Which biaxial strain in the plane normal to [001] brings the shortest interatomic distance of AgInTe2 (chalcopyrite) to 2.691 Å, within 0.001 Å? LDA calculations in the unnamed code give the answer. The only available settings are -3, -2.25, -1.5 and 0 %.

At -2.25 %, the first run gives 2.694 Å.
The value so far is too high. Since stretching a crystal usually moves its atoms apart, the next run uses -3 %, which gives 2.690 Å.
With this result inside the tolerance, the search is complete.
By interpolation between runs, the value 2.691 Å falls at about -2.813 %.